**Choice of pressure for a set minimum direct gap of NaLiBrCl (R3m)**

Which pressure gives NaLiBrCl (R3m) a minimum direct gap of 4.31 eV? The tolerance is 0.01 eV. Runs with LDA in Elk 10.4.9 settle this. Relaxation of the structures was done separately, with PBE. Runs are available only at the following settings: 0, 0.5, 1 and 1.5 GPa.

At 0 GPa the result is 4.14 eV. The opening run used the extreme setting at one end. Its value lay below the target. The remaining candidates all lie on one side of it. Of these, 1 GPa comes next. It yields 4.25 eV. A straight line through the two latest points reaches the target at roughly 1.55 GPa. The setting 1.5 GPa comes closest. The run there gives 4.30 eV. This value counts as a match for the target of 4.31 eV. The search ends here.